Search over 8 crystals that contain magnesium for an elastic constant C13 of 25.7 GPa, to within 3.0 GPa. Calculations: PET-MAD-S 1.6 in UPET 0.3.1, one crystal at a time. Earlier calculations already give the volume per atom of every candidate. Listed below.

<table>
<tr><th>candidate</th><th>structure</th><th>volume per atom (Å³)</th></tr>
<tr><td>K6MgTe4</td><td>P6_3mc</td><td>40.2</td></tr>
<tr><td>Mg2ZnHgTe4</td><td>R3m</td><td>32.8</td></tr>
<tr><td>MgZnHgTe3</td><td>P3m1</td><td>32.5</td></tr>
<tr><td>MgGeO3</td><td>R-3</td><td>9.7</td></tr>
<tr><td>MgO</td><td>P4_2/mnm</td><td>12.4</td></tr>
<tr><td>K2MgI4</td><td>I4/mmm</td><td>42.1</td></tr>
<tr><td>Mg2Cu4Se3S3</td><td>P3m1</td><td>20.4</td></tr>
<tr><td>MgHg4Te3Se2</td><td>I-4m2</td><td>32.4</td></tr>
</table>

Within crystals that contain magnesium, earlier results suggest that a larger volume per atom mostly means a lower elastic constant C13. Candidates picked with that in mind.

Run 1: MgO, with an elastic constant C13 of 96.1 GPa. Going to a larger volume per atom because the value is too high: K6MgTe4, volume per atom 40.2 Å³, result 12.5 GPa. The last two results, joined by a straight line, meet the target at a volume per atom of about 35.8 Å³. Of the remaining crystals, Mg2ZnHgTe4 (32.8 Å³) is closest. It gives 24.6 GPa. This crystal meets the target of 25.7 GPa. Search ended after three runs.